At what biaxial strain in the (0001) plane does the Fermi velocity of NbN (NiAs type) reach 4.59 ×10⁵ m/s, within 0.01 ×10⁵ m/s? To be settled by rSCAN calculations in VASP 6.6.1. Only 0, +1, +2 and +3 % can be run, and nothing else is available.

Began at 0 % and got 4.38 ×10⁵ m/s.

A value below the target at the end of the range leaves only one direction open. The run with +2 % comes next and gives 4.54 ×10⁵ m/s.

Drawing a straight line through the last two points puts the target near +2.6 %. The closest setting on offer is +3 %. Result: 4.60 ×10⁵ m/s.

That meets the target of 4.59 ×10⁵ m/s within tolerance. No further runs needed.